We require a crystal, from 13 crystals that contain carbon, whose shear modulus is 89 GPa (tolerance 6 GPa). Each candidate is calculated in turn with UPET 0.3.1 at the PET-OMAD-S level.

Values of formation energy from earlier calculations are available for all candidates and are given here.

```
candidate  structure  formation energy (eV/atom)
NbW2CN2        P-6m2                       −0.70
Hf6Al2CN        C2/m                       −0.84
HfTa2W2C5       C2/m                       −0.44
Ta3VC4        P2_1/m                       −0.63
ZrSi3C4         Amm2                       −0.01
In2CS           P3m1                        0.26
Ti6CN5          C2/m                       −1.82
TiTa2MoC2       P3m1                       −0.58
Ta3WC4         Pm-3m                       −0.46
Si12GeC3          Pm                        0.22
HfTi2C3       I4/mmm                       −0.90
Si8Ge2SnC         C2                        0.15
ZrSi5Ge5C         Cm                        0.05
```

Earlier results for crystals that contain carbon show that those with a higher formation energy mostly have a lower shear modulus. This guides the choice of candidates. In2CS was calculated first and gives 32 GPa. Next comes HfTa2W2C5, chosen for its lower formation energy of −0.44 eV/atom because the last result was too low, and it yields 155 GPa. The last two results, joined by a straight line, point to a formation energy of about −0.06 eV/atom. ZrSi3C4, with −0.01 eV/atom, is the closest remaining candidate and gives 83 GPa. That matches the target of 89 GPa, so this is the crystal being looked for.